This section records a search among 15 crystals of three elements for one with a minimum direct gap of 3.98 eV, with a tolerance of 0.20 eV. Candidates are calculated one after another with AM05 using SIESTA 5.4.2.

The table below gives the volume per atom of each candidate, taken from earlier calculations.

```
candidate     structure  volume per atom (Å³)
Si14GeSn          P-42m                  21.2
LiZnP      half-Heusler                  15.4
TiSnO4            I-4m2                  13.0
W2MoO9            P-3m1                  13.8
ScAl2N3            P3m1                  11.8
LaAlO3             R-3c                  10.9
YTaO4              C2/m                  15.1
TaBiO4             Cmmm                  14.3
Na3Ag2Cl5          C2/m                  21.7
ZnPbTe2          P6_3mc                  36.9
MgZnTe2             R3m                  31.5
Al4AsP3           P-4m2                  21.3
Mg3CdO4            P3m1                  13.2
Ga3In5S8             C2                  23.8
YTaO4              P2/c                  12.2
```

The choice is guided by earlier results for crystals of three elements: within that group, those with a larger volume per atom mostly show a smaller minimum direct gap. The search starts with Si14GeSn, which gives 0.24 eV. That falls short, so the next candidate is ScAl2N3, with a smaller volume per atom of 11.8 Å³. The calculation gives 3.01 eV. Since the result falls short of the target, LaAlO3 is chosen next for its smaller volume per atom of 10.9 Å³. Its value is 3.92 eV. The crystal sought has therefore been found, after three runs.